### Adjustment of strain along a shortest lattice vector under uniaxial stress for a prescribed minimum direct gap of GeSnO2 (single layer)

At which strain along a shortest lattice vector under uniaxial stress does the minimum direct gap of GeSnO2 (single layer) reach 3.11 eV, within 0.01 eV? This is determined by calculations with PBE in Quantum ESPRESSO 7.5. No settings other than -1.2, 0, +1.2 and +2.4 % were considered in the calculations.

The search is started at 0 %, where 3.13 eV is obtained.
The value is too high. Since one run does not show which way to go, a second run is made at +2.4 %. It gives 3.07 eV.
By a linear estimate from the last two runs, the target lies at about +0.8 %. The run is made at the nearest available setting, +1.2 %, and gives 3.10 eV.
The target is met: +1.2 % gives 3.10 eV, after three runs in total.